Step by step: reaching a chosen Young's modulus in GaN (wurtzite) by changing the biaxial strain in the (0001) plane

At which biaxial strain in the (0001) plane does the Young's modulus of GaN (wurtzite) reach 279 GPa, within 1 GPa? We answer this with calculations using PBEsol in Quantum ESPRESSO 7.5. Runs are available at -3, -2, -1 and 0 % and at no other settings.

Our starting point is -2 %, which gives 277 GPa. This falls short of the target. To find out which way to move, we make a second run at -1 %, which gives 274 GPa. A straight line through the last two runs reaches the target at about -2.7 %. The nearest available setting is -3 %, which gives 280 GPa. This lies within the tolerance, so we are done.